For CsTlPb2F6 (R3), the biaxial strain in the (0001) plane is sought that yields a minimum direct gap of 5.885 eV, with a tolerance of 0.010 eV. Answers are obtained from PBE0@PBE calculations carried out with GPAW. Structural relaxation preceded the present calculations and was carried out with PBE. In the present work, only the settings -1, -0.5, 0, +0.5 and +1 % were accessible to calculation.

A first calculation is made at +1 %, giving 5.943 eV. A result that is too high at the outermost setting leaves only one direction open. The subsequent run therefore used 0 %, for which the value was 5.835 eV. From a linear estimate through the last two points, the target is expected near +0.46 %. We therefore run at +0.5 %, the closest available setting, and obtain 5.889 eV. The value thus meets the target of 5.885 eV within the stated tolerance, and the search ends here after three runs.